The task is to find the biaxial strain in the (100) plane at which Ga2O3 (C2/m) has a minimum direct gap of 2.145 eV, to within 0.007 eV. Each run uses PBEsol in VASP 6.6.1. Runs can only be done at 0, +1, +2 and +3 %. Nothing in between is available.

We start at 0 % and obtain 2.232 eV. With the first run at an extreme setting giving too high a value, there was only one way to go, and +2 % was run next, giving 2.145 eV. The target of 2.145 eV is met within the tolerance, and the search finishes after two runs.